For ZrHf2MoN4 (P4mm) we ask which pressure gives a density of 10.98 g/cm³ within 0.02 g/cm³. The answer comes from a series of r2SCAN calculations carried out in VASP. Our choice is restricted to 0, 2, 4 and 6 GPa, because these are the only settings at which a run can be done.

Our first calculation is at 4 GPa. It gives 11.09 g/cm³.

The value so far is too high. Since pressure raises the density, the next run uses 0 GPa, which gives 10.93 g/cm³.

A straight line through the last two runs reaches the target at about 1.3 GPa. The nearest setting available is 2 GPa, and it gives 11.01 g/cm³.

Here the search ends without a match. The results for 0 GPa and 2 GPa lie on either side of 10.98 g/cm³, and both are outside the tolerance. The better of the two is 2 GPa, at 11.01 g/cm³. Linear interpolation puts the target at about 1.3 GPa.